The target for WMo3Se6S2 (Cm) is a mean nearest-neighbour distance of 2.448 Å, within 0.001 Å. The setting to find is the biaxial strain in the (100) plane, and PBE+D3(BJ) calculations in the unnamed code are used for it. Calculations can be done at -4.5, -3, -1.5 and 0 % and at no other setting.

Run one is at −1.5 % and yields 2.456 Å. We are too high at the moment. Since stretching a crystal usually moves its atoms apart, −3 % is the sensible next step. It comes out at 2.448 Å. That matches 2.448 Å within the tolerance, so no more runs are needed.